Which of 10 films with (110) faces has an ionisation energy of 3.978 eV within 0.100 eV? The ionisation energy is calculated with PBEsol in VASP, one candidate at a time.

Earlier calculations give the following values of band gap for the candidates.

```
candidate      crystal structure                     film  band gap (eV)
HfSiO4(110)                F-43m                    5.8 Å          0.925
ScCuSe2(110)               I-42d                    6.0 Å          1.160
PbSnS2(110)               P4/mmm                    8.7 Å          0.197
LiTeH(110)                Pmc2_1                    7.4 Å          2.648
PbCl2(110)              fluorite                    7.3 Å          3.023
KNaSe(110)          half-Heusler                    5.2 Å          2.014
GaB3P4C8(110)                  –  11 Å, Ga at the surface          0.223
Al5In2N7(110)                  –  11 Å, In at the surface          0.417
ZnCl2(110)                 I-42d                    7.8 Å          3.819
NaI(110)                       –  11 Å, Na at the surface          3.175
```

Since earlier results for films with (110) faces show that a larger band gap mostly goes with a higher ionisation energy, the choice follows this trend.

NaI(110) comes first and gives 5.556 eV. Too high. The next candidate has a smaller band gap: ScCuSe2(110), at 1.160 eV, gives 5.402 eV. The value exceeds the target, so PbSnS2(110), with a smaller band gap of 0.197 eV, comes next and gives 3.832 eV. A straight line through the last two points gives a band gap of about 0.287 eV. We take GaB3P4C8(110), whose band gap of 0.223 eV is nearest among those left, and obtain 4.886 eV. The search ended with no match. The guiding rule and the results so far place the band gap of the wanted crystal between 0.197 eV and 0.223 eV. No untried candidate lies in this interval. Closest result: PbSnS2(110), with 3.832 eV.